This brief looks for the strain along [0001] under uniaxial stress at which Al2GaP3 (P3m1) has a mean nearest-neighbour distance of 2.3743 Å, to within 0.0004 Å. The calculations use rSCAN and are run with GPAW 26.7.0. For reference, the available settings are 0, +1, +2 and +3 %, and no others.

At 0 %, the first calculation yields 2.3675 Å. The current value is too low. From physics, stretching a crystal usually moves its atoms apart, so the search steps to +2 %. This gives 2.3742 Å. The value is now close enough to 2.3743 Å, and the search ends after two runs.